**Dependence of the density of Sn (diamond) on the biaxial strain in the (110) plane**

Calculations with PET-OMat-S, performed in UPET, are used to find the biaxial strain in the (110) plane at which Sn (diamond) has a density of 5.23 g/cm³, allowing a deviation of 0.01 g/cm³. Calculations are available only at the settings -0.8, 0, +0.8 and +1.6 %.

Starting at 0 %, the calculation produces 5.35 g/cm³. It is established that stretching a crystal usually lowers its density. Since the value so far is too high, the search moved to +0.8 %, where the calculation gave 5.29 g/cm³. From the last two runs, a linear estimate puts the target at roughly +1.60 %. At +1.6 %, the nearest setting available, the result is 5.23 g/cm³. That result is within the tolerance, and the search is complete after three runs.